# Searching among crystals of the NiAs type for a given Drude plasma energy

Which of 11 crystals of the NiAs type reaches a Drude plasma energy of 5.747 eV, within 0.070 eV? To answer this, the Drude plasma energy is calculated with PBEsol in VASP, one candidate after another. As a starting point, the table below collects the Fermi velocity of each candidate, as obtained in earlier calculations.

| candidate | mean Fermi velocity (×10⁵ m/s) |
|---|---|
| CuS | 4.7 |
| AlRh | 5.1 |
| RhBi | 6.3 |
| ZrAs | 4.2 |
| CdAu | 11.3 |
| GaPb | 10.2 |
| LiAu | 8.2 |
| AuSn | 11.4 |
| MgPb | 8.3 |
| RhSn | 7.7 |
| CdRh | 4.9 |

Earlier results for crystals of the NiAs type show that those with a higher Fermi velocity mostly have a higher Drude plasma energy, and this trend guides the choice of candidates.

1. The search opens with GaPb, for which the Drude plasma energy comes to 7.510 eV.
2. The result lies above the target, so the next candidate should have a lower Fermi velocity. This is AlRh, whose Fermi velocity is 5.1 ×10⁵ m/s, and it yields 6.620 eV.
3. Since this is too high, a crystal with a lower Fermi velocity is taken next: ZrAs, with a Fermi velocity of 4.2 ×10⁵ m/s, which gives 3.791 eV.
4. From a straight line through the last two results, the target should correspond to a Fermi velocity of roughly 4.8 ×10⁵ m/s, and the nearest remaining candidate, CuS with 4.7 ×10⁵ m/s, gives 5.763 eV.

This crystal is therefore the one that was sought, and the search ends here.